We look for the strain along [11-20] under uniaxial stress that brings the transverse strain of Ni3Sn2PCl (R3m) to 0.3 %, with a tolerance of 0.1 %. The calculations use PBE as implemented in VASP. Runs can be carried out at -2, -1, +1 and +2 % but not in between or beyond these settings.

A first calculation at −2 % yields 0.6 %. So far the value is too high. Since a crystal that is stretched in one direction usually shrinks across it, the next run moves to the side that this points to, with +1 %, and gives −0.3 %. A linear estimate from the last two results puts the target near −1.0 %. We therefore run at −1 %, the closest available setting, and obtain 0.3 %. This meets the tolerance, and the search ends here, having taken three runs in total.